**Selecting one of the crystals of space group Imm2 by volume per atom**

Among 9 crystals of space group Imm2, I searched for one with a volume per atom within 0.700 Å³ of 20.052 Å³, calculating the candidates one at a time with r2SCAN+D3(BJ) in VASP 6.6.1. The mean atomic mass of each candidate is already known and is listed below.

```
candidate  mean atomic mass (u)
NbW3S8                     75.1
As4TeSeS4                  63.4
Mo2TeSe3                   92.7
In3SbAsP                   95.4
WMo3S8                     60.7
AlB7N8                     13.4
Ga3As2P                    65.0
GaB7N8                     16.1
InB7N8                     18.9
```

I relied on a trend seen in earlier results for crystals of space group Imm2: where the mean atomic mass is higher, the volume per atom is mostly larger as well. A first run for AlB7N8 gives 9.651 Å³. That is too low, so I turned next to a crystal with a higher mean atomic mass: WMo3S8, whose mean atomic mass is 60.7 u. It gives 17.887 Å³. The linear estimate from the last two results is a mean atomic mass of about 73.1 u. Among the remaining crystals, NbW3S8 with 75.1 u is nearest, and its result is 18.217 Å³. Since the result is too low, the next candidate has a higher mean atomic mass. I chose Mo2TeSe3 (92.7 u), which gives 21.726 Å³. Outcome of the search: no crystal found. Judging from the results and the rule I followed, the mean atomic mass of the wanted crystal should lie between 75.1 u and 92.7 u, yet no remaining candidate has a value there. Closest result: Mo2TeSe3, 21.726 Å³.